Screening crystals that contain cobalt for a target net spin moment per atom

The task is to find which of 14 crystals that contain cobalt has a net spin moment per atom of 0.4 μB, within 0.1 μB. The net spin moment per atom is calculated for one candidate at a time with PBE in VASP. The candidates and their density of states near the Fermi level, known from earlier calculations, are as follows.

| candidate | structure | DOS within 0.2 eV of the Fermi level (states/eV per atom) |
|---|---|---|
| Ti2Co3Ag | R-3m | 1.5 |
| CaCo2P2 | I4/mmm | 0.5 |
| Co2PdPtGe2 | P-6m2 | 0.7 |
| Fe3Co2 | P4/mmm | 0.6 |
| CoIr | Pm | 1.3 |
| Co3RuSi4 | R3 | 0.6 |
| CoCuPt | P6_3/mmc | 1.3 |
| TiGaCoNi | P4mm | 0.7 |
| Co3Ni3Pd2 | Pm | 1.3 |
| K2FeCoSe4 | C2 | 0.5 |
| MnFe3CoPd3 | Pmm2 | 0.9 |
| CoSi | Pmmn | 0.6 |
| Hf2Co3Pt3B2 | P4mm | 0.6 |
| MnCoNiPd | Pmm2 | 0.8 |

The selection relies on a trend seen in earlier results for crystals that contain cobalt: a higher density of states near the Fermi level mostly accompanies a larger net spin moment per atom. The first candidate is Hf2Co3Pt3B2, with a calculated net spin moment per atom of 0.1 μB. With the value too low, the next choice is Co2PdPtGe2, whose density of states near the Fermi level of 0.7 states/eV per atom is higher. The calculation gives 0.4 μB. The value is within the tolerance of the target, so this is the crystal that was looked for, and two runs were needed.